## Searching films that contain germanium for a wanted band gap

We look for a band gap of 0.79 eV, within 0.06 eV, among 10 films that contain germanium, calculating one candidate at a time with PBE in Quantum ESPRESSO 7.5. Each candidate's mean nearest-neighbour distance is known from earlier calculations and is shown below.

\begin{tabular}{lrrr}
\hline
candidate & crystal structure & film & mean nearest-neighbour distance (Å) \\
\hline
Pd2Pt6Si3Ge(100) & – & 8 Å, Pd at the surface & 2.4343 \\
Si4GeC3(010) & Cm & 8.1 Å & 1.9244 \\
NiPdGe2(010) & P2\_1/m & 3.6 Å & 2.3788 \\
Ni2SiGe(010) & P2\_1/m & 5.1 Å & 2.2799 \\
VMoGe4(010) & P2\_1/m & 6.9 Å & 2.5508 \\
NiPtSiGe(010) & P2\_1/m & 3.6 Å & 2.2941 \\
Ge2TeS(010) & Cm & 6.1 Å & 2.5081 \\
Mg2TiGeO6(0001) & – & 9 Å, Ge at the surface & 1.8435 \\
Si2GeN4(010) & P2\_1/m & 6.0 Å & 1.6984 \\
GeSnO4(001) & P2\_1/c & 5.1 Å & 1.8644 \\
\hline
\end{tabular}

Earlier results show a rule for films that contain germanium: if the mean nearest-neighbour distance is larger, the band gap is mostly smaller. The choice follows this rule.

1. We start with Mg2TiGeO6(0001). Its band gap comes out as 3.45 eV.
2. Too high. We pick a crystal with a larger mean nearest-neighbour distance, Ge2TeS(010) (2.5081 Å), and get 0.82 eV.

This is the crystal we were looking for.